### Exercise: the biaxial strain in the (0001) plane that gives VB2 (P6/mmm) a chosen mean nearest-neighbour distance

At what biaxial strain in the (0001) plane is the mean nearest-neighbour distance of VB2 (P6/mmm) equal to 1.906 Å, within 0.002 Å? We answer with r2SCAN runs in VASP. The available settings are limited to -2.4, -1.6, -0.8 and 0 %.

We begin at 0 % and obtain 1.914 Å.

The value is too high. We know that stretching a crystal usually moves its atoms apart, so -1.6 % is the setting to try, and it yields 1.891 Å.

The last two runs, joined by a straight line, meet the target at about -0.56 %. At -0.8 %, the nearest setting, the result is 1.902 Å.

Neither -0.8 % nor 0 % is within the tolerance, although 1.906 Å lies between their results. Of the two, -0.8 % is closer, with 1.902 Å. Straight-line interpolation puts the target at about -0.53 %.